**Selecting crystals of four elements by their effective electron mass**

The aim was to find which of 14 crystals of four elements has an effective electron mass of 1.839 mₑ, within 0.070 mₑ. Candidates were calculated one after another using r2SCAN+rVV10 in VASP 6.6.1. All structures were first relaxed with PBE, a method other than the one used here. Previous calculations give the minimum direct gap of all candidates. They are summarised in the table that follows.

```
candidate   structure  minimum direct gap (eV)
YMg2PO6            Cc                     4.24
ZrHfSnO6         P3m1                     3.50
LaScBi2O6          R3                     3.44
Cd2SiSnN4          Pc                     0.91
AlGaInP3         P3m1                     1.36
NaLaW2O8          I-4                     4.53
CdPb3Te3S        Pmm2                     1.03
Sr2ZrPbO6        C2/m                     2.35
TiSnPb2O6       Fm-3m                     2.98
BeCd2Te2Se       P3m1                     0.95
LuYAl2O6       P4/mmm                     3.69
AlGa2P2N         Imm2                     0.67
NaLuTi2O6        Amm2                     3.33
Ba2ZrPbO6       Fm-3m                     2.47
```

Earlier results for crystals of four elements show that those with a larger minimum direct gap mostly have a larger effective electron mass. This trend guides the choice of candidates.

We started with Sr2ZrPbO6, which gave 0.381 mₑ. The value was too low. The next candidate, YMg2PO6, has a larger minimum direct gap of 4.24 eV, and it gave 0.448 mₑ. With the result below the target, we turned to NaLaW2O8, whose minimum direct gap of 4.53 eV is larger. It yielded 1.797 mₑ. It is therefore the crystal that was looked for. The search required three runs.